Among 10 crystals of space group P6/mmm, the search looks for a density of 8.3 g/cm³, allowing 0.3 g/cm³. Each candidate is calculated separately with BLYP in VASP 6.6.1.

Known beforehand for all candidates is the mean atomic mass, given here:

| candidate | mean atomic mass (u) |
|---|---|
| ZrB2 | 37.61 |
| Mn | 54.94 |
| CeRh3B2 | 78.41 |
| Rh | 102.91 |
| Ru | 101.07 |
| TiB2 | 23.16 |
| TlBi2 | 207.45 |
| HfB2 | 66.70 |
| Cu | 63.55 |
| Al | 26.98 |

For crystals of space group P6/mmm, earlier results link a higher mean atomic mass to a higher density in most cases. Candidates are chosen with this in mind. Run 1: Ru, with a density of 11.3 g/cm³. This is too high, so the next candidate has a lower mean atomic mass: Mn, with 54.94 u. It gives 8.2 g/cm³. The search ends with this crystal.